Finding the crystal among films with (11-20) faces with the wanted ionisation energy

The task is to pick out, from 12 films with (11-20) faces, one with an ionisation energy of 5.00 eV within 0.06 eV. The candidates are calculated singly with PBE in VASP.

The table below collects the band gap of each candidate, taken from earlier calculations.

```
candidate	crystal structure	film	band gap (eV)
MgPbTeSe(11-20)	R3m	8.5 Å	1.593
AlInSbN(11-20)	R3m	3.9 Å	1.432
GeSn3C2(11-20)	P3m1	3.8 Å	0.610
KBrO3(11-20)	R3m	9.1 Å	4.330
NaS(11-20)	P6_3/mmc	11.3 Å	1.219
SiPb(11-20)	wurtzite	4.4 Å	0.452
GaAs(11-20)	wurtzite	12.2 Å	0.963
SiGe3(11-20)	R3m	6.0 Å, H-capped	1.346
Ga4InAs5(11-20)	R3m	4.1 Å	1.505
Zn5SeS4(11-20)	R3m	7.8 Å	2.274
CdSiAs2(11-20)	R3m	8.3 Å	0.350
Al4Bi2SbP(11-20)	P3m1	10.8 Å	0.798
```

Previous calculations on films with (11-20) faces show a pattern: where the band gap is larger, the ionisation energy is mostly higher as well. This steers our choice. Starting with Zn5SeS4(11-20), we get an ionisation energy of 5.99 eV. Too high. Going to a smaller band gap, we tried GeSn3C2(11-20) (0.610 eV) and got 4.75 eV. Drawing a straight line through the two latest results, the target should sit at a band gap of roughly 0.945 eV. Among those left, GaAs(11-20) is nearest at 0.963 eV. Its result is 5.00 eV. This is the one we were looking for, found after three runs.